To identify which of 12 crystals of space group I-42m that contain sulfur has a Debye temperature of 236.57 K within 4.00 K, we compute the Debye temperature of individual candidates sequentially with MACE-MPA-0 in MACE 0.3.16.

The candidates and their known mean atomic mass are listed as follows.

| candidate | mean atomic mass (u) |
|---|---|
| Li2MnSnS4 | 39.5 |
| GaCu2BS4 | 42.0 |
| KMg2InS4 | 41.3 |
| Cu2ZnSnS4 | 54.9 |
| MnAg2SnS4 | 64.7 |
| Mg2InCuS4 | 44.4 |
| Mg2ScCuS4 | 35.7 |
| Mg2ZnHgS4 | 55.4 |
| MnIn2AgS4 | 65.1 |
| GaCd2AgS4 | 66.3 |
| GaInAg2S4 | 66.1 |
| HfMnCu2S4 | 61.1 |

For crystals of space group I-42m that contain sulfur, prior data suggest that the mean atomic mass and the Debye temperature move in opposite directions: a higher mean atomic mass mostly coincides with a lower Debye temperature. This relation is used to guide the search.

1. For the first candidate, Li2MnSnS4, the calculation yields 286.21 K.
2. The result being too high, the search proceeds to Cu2ZnSnS4, whose mean atomic mass of 54.9 u is higher. It returns 291.99 K.
3. The result for Cu2ZnSnS4 moved away from the target, contrary to the rule of thumb, indicating that the mean atomic mass is not the only factor. The search continues. With the result too high, GaCd2AgS4 is selected for its higher mean atomic mass (66.3 u). Its calculated value is 221.86 K.
4. From a straight line through the last two results, a mean atomic mass of about 63.9 u is expected to meet the target. The remaining candidate nearest to this is MnAg2SnS4, at 64.7 u, giving 198.91 K.
5. For MnAg2SnS4, the value departed from the target against expectation, so the mean atomic mass alone does not determine the outcome. The search proceeds nonetheless. With the result too low, Mg2ZnHgS4 is selected for its lower mean atomic mass (55.4 u). Its calculated value is 269.92 K.
6. A linear estimate from the two most recent results suggests a mean atomic mass of approximately 59.8 u. The nearest remaining candidate is HfMnCu2S4, with 61.1 u, which yields 234.77 K.

Its result meets the target of 236.57 K, so this is the crystal that was looked for.